This entry records a search for the biaxial strain in the (0001) plane that brings the band gap of MoTeS (R3m) to 0.342 eV, with a tolerance of 0.007 eV. Each run uses PBE+D3(BJ) in VASP. Results can only be obtained for -3, -1.5, 0, +1.5 and +3 %.

At 0 %, the first calculation gives 0.361 eV. As the result is too high and the direction is not yet known, a further run is made at +3 %. This gives 0.185 eV. Since the target falls between the values at 0 % and +3 %, +1.5 % is tried next. It gives 0.328 eV. The search ends without a match. Settings 0 % and +1.5 % are neighbours whose results bracket 0.342 eV, yet both fall outside the tolerance. Of the two, +1.5 % comes closest at 0.328 eV. Linear interpolation puts the target at roughly +0.9 %.

The table below gives every run, in chronological order.

```
strain (%),band gap (eV)
0,0.361
3,0.185
1.5,0.328
```